## Finding the pressure that gives CdF2 (fluorite) the wanted band gap

At what pressure does the band gap of CdF2 (fluorite) come to 3.06 eV (within 0.01 eV)? To find out, we ran WC calculations in SIESTA. The available settings are 0, 3, 6, 9 and 12 GPa, and no others can be run.

At 6 GPa, the first calculation gives 3.21 eV. The value is too high, but one run does not show the direction. We try 3 GPa next and get 3.13 eV. A linear estimate from the last two runs gives about 0.4 GPa. The nearest setting we can use is 0 GPa, and it gives 3.06 eV. This is close enough to the target of 3.06 eV, which ends the search after three runs.